Finding the pressure that gives TaN (rock salt) a chosen volume per atom

Using r2SCAN in VASP, we look for the pressure that brings the volume per atom of TaN (rock salt) to 10.46 Å³, within 0.01 Å³. Runs are available at 0, 2.5, 5 and 7.5 GPa and at no other setting, so the answer must be one of these.

We begin at 0 GPa, which gives 10.68 Å³.

So far the result is too high. We know that pressure lowers the volume per atom. This points us to 2.5 GPa, and the run there gives 10.61 Å³.

We fit a straight line to the last two runs and read off about 7.9 GPa. The run at 7.5 GPa, nearest to that, gives 10.46 Å³.

The result matches 10.46 Å³ within the tolerance, which ends the search.